The task is to find the strain along [010] under uniaxial stress at which TiGe2 (Fddd) has a uniaxial stress of -7.783 GPa, to within 0.700 GPa. The answer is sought through r2SCAN calculations in VASP 6.6.1. The settings open to calculation are restricted to -3, -1.5, +1.5 and +3 %.

A first run at +3 % gives 6.056 GPa. The search has so far produced a value that is too high. Because more stretching needs more tensile stress, it proceeds to +1.5 %, where the result is 3.268 GPa.

Linear estimation from the last two runs suggests -4.4 %. Taking the nearest available setting, -3 %, one obtains -8.112 GPa. That result lies within the tolerance, and the search is complete.